Which of the 13 crystals of space group P4/mmm that contain nickel reaches a shear modulus of 58 GPa, within 1 GPa, follows from calculations with EAM in LAMMPS 22 Jul 2025, run for one candidate at a time.

The following table gives the mean nearest-neighbour distance of each candidate from earlier calculations.

```
candidate  mean nearest-neighbour distance (Å)
FeCo2Ni                                 2.5106
Fe2Ni9Pt                                2.4886
Ni7Au                                   2.5069
NiPt2W                                  2.6776
NiAg                                    2.7306
Fe6NiCu                                 2.4824
Fe4Co3Ni                                2.4558
NiPd                                    2.6328
Fe2CoNi5                                2.5037
AlNi6Pt                                 2.5379
Fe4Co5Ni                                2.4490
FeNi5Pt2                                2.5300
Co2Ni9Pt                                2.4861
```

For crystals of space group P4/mmm that contain nickel, earlier results link a larger mean nearest-neighbour distance to a lower shear modulus in most cases. The choice of the next candidate follows this trend.

A calculation for Co2Ni9Pt, the first candidate, gives a shear modulus of 76 GPa. The result exceeds the target. The search moves to a larger mean nearest-neighbour distance and takes NiPd (2.6328 Å), which gives 49 GPa. Since the value lies below the target, the search picks AlNi6Pt, whose mean nearest-neighbour distance of 2.5379 Å is smaller. It gives 58 GPa. The crystal therefore fits the target, which ends the search.